### Locating the thickness of a film with (11-20) faces at which Zn2SeS (P3m1) attains a given mean nearest-neighbour distance

The aim was to find the thickness of a film with (11-20) faces for which Zn2SeS (P3m1) has a mean nearest-neighbour distance of 2.311 Å, to a tolerance of 0.002 Å. Calculations were carried out with PET-OMAD-S in UPET. Runs are available at 3.9, 5.9, 7.9 and 9.9 Å and at no other settings.

At 5.9 Å, the initial run gave a value of 2.300 Å. The value is too low, and one point alone does not indicate the direction of the trend. A second run at 3.9 Å gave 2.277 Å. The step took the value away from the target. A run on the other side, at 7.9 Å, returned 2.302 Å. The value moved towards the target without reaching it. A further calculation at 9.9 Å returned 2.312 Å. With this value inside the tolerance, the search was concluded.